Finding the pressure that gives HgH4C3I2N (P-1) a chosen minimum direct gap

We want the minimum direct gap of HgH4C3I2N (P-1) at 1.88 eV, within 0.05 eV. Calculations with r2SCAN+D3(BJ) in the unnamed code tell us which pressure achieves this. We restrict the search to 0, 2, 4 and 8 GPa, since these are the only settings at which a run is possible.

Our first setting is 0 GPa. It gives 2.57 eV.

Our first choice is the setting at one end of the range, and the result is too high. Only one side is left to search. We continue with 4 GPa, which gives 1.88 eV.

This is within the tolerance, so the search stops here.